This search looks for the share of N replaced by C that brings the density of states near the Fermi level of NbN (WC type) to 0.503 states/eV per atom. A deviation of up to 0.030 states/eV per atom is accepted. All runs use HSE06 in the unnamed code. Only the settings 0, 25, 50, 75 and 100 % were available for the runs.

A first calculation at 50 % returns 0.398 states/eV per atom. The target is higher than this. A second point at 100 % is taken to find the direction. It returns 0.606 states/eV per atom. A linear estimate from the last two points puts the target near 75 %. We run at 75 %, the closest setting available. The result is 0.506 states/eV per atom. The tolerance is met, and the search stops after three runs.

All runs are collected in the following table. They appear in the order in which they were carried out.

| share replaced (%) | DOS within 0.4 eV of the Fermi level (states/eV per atom) |
|---|---|
| 50 | 0.398 |
| 100 | 0.606 |
| 75 | 0.506 |